The goal is a Young's modulus of 151.1 GPa, within 9.0 GPa, among 11 crystals that contain nitrogen. We calculate candidates one by one with PBEsol in Quantum ESPRESSO 7.5.

We start from the formation energy of each candidate, which earlier calculations provide. These values appear in the table below.

```
candidate  structure  formation energy (eV/atom)
MgGeN2           R3m                       −0.48
YSc2InN4          Cm                       −1.43
NbRuCN           R3m                       −0.36
Si2N2O        Cmc2_1                       −1.77
ScAl2InN4       R-3m                       −1.08
Y3GaN4          R-3m                       −1.39
YSc2N3          Immm                       −1.97
YSc2InN4       I-4m2                       −1.42
Ca2ZnN2       I4/mmm                       −0.81
HfZnN2          R-3m                       −1.03
TiMoN2        P4/mmm                       −1.13
```

Among crystals that contain nitrogen, a higher formation energy mostly goes with a lower Young's modulus, according to earlier results. This guides which candidate we try.

1. We begin with Ca2ZnN2 and obtain a Young's modulus of 122.1 GPa.
2. This is too low, so we move to a crystal with a lower formation energy: HfZnN2, with −1.03 eV/atom. It gives 145.7 GPa.

So this crystal is the one we look for, found after two runs.